This entry records the search for a crystal, among 10 crystals of space group P3m1 that contain nitrogen, with an effective hole mass of 1.102 mₑ, within 0.020 mₑ. The effective hole mass is calculated with PBEsol in Quantum ESPRESSO, one candidate at a time. The calculations start from structures that had already been relaxed at the PBE level.

For each candidate, the band gap is available from earlier work and appears in the table below.

| candidate | band gap (eV) |
|---|---|
| Al2GaInN4 | 1.113 |
| ScInPN | 0.717 |
| Sc2AlInN4 | 1.614 |
| YScGaN3 | 0.783 |
| Al3GaIn2N6 | 1.000 |
| Sc2GaInN4 | 1.304 |
| InBN2 | 0.741 |
| ScBN2 | 2.002 |
| B2PN | 0.302 |
| Al2GaBN4 | 3.326 |

Previous results for crystals of space group P3m1 that contain nitrogen suggest that the effective hole mass is mostly larger when the band gap is larger, and the candidates are chosen accordingly.

Calculated first, Al2GaInN4 gives an effective hole mass of 0.625 mₑ.

This lies below the target. With its larger band gap of 2.002 eV, ScBN2 is calculated next and gives 1.094 mₑ.

The deviation from the target is within the tolerance, which identifies this crystal as the one sought.